## A target minimum direct gap among crystals of space group I-4m2

Which of 9 crystals of space group I-4m2 has a minimum direct gap of 0.784 eV, to within 0.060 eV? We calculate the minimum direct gap with HSE06 in VASP, one candidate at a time. Before these calculations, the structures were relaxed using r2SCAN, which is not the method used for the values here. We already have the mean atomic mass for all candidates. These values are listed here.

| candidate | mean atomic mass (u) |
|---|---|
| AlIn2SbAs2 | 88 |
| Al2GaSb3 | 81 |
| Al2GaP3 | 36 |
| AlGa4P5 | 46 |
| In2BP3 | 56 |
| Al2CuAsSe2 | 58 |
| Al2GaAs3 | 58 |
| MgCd4Se5 | 87 |
| In5Sb2As3 | 104 |

For crystals of space group I-4m2, previous results suggest that the minimum direct gap is mostly smaller where the mean atomic mass is higher. The choice is guided by this.

We start with Al2GaP3, whose minimum direct gap comes out as 2.621 eV. The value exceeds the target, so we turn to a crystal with a higher mean atomic mass. For MgCd4Se5, at 87 u, the result is 1.847 eV. That is too high, so next we take a crystal with a higher mean atomic mass: In5Sb2As3, whose mean atomic mass is 104 u. It gives 0.191 eV. Too low. The next candidate, AlIn2SbAs2, has a lower mean atomic mass (88 u) and gives 0.784 eV. So this crystal is the answer, matching 0.784 eV closely enough.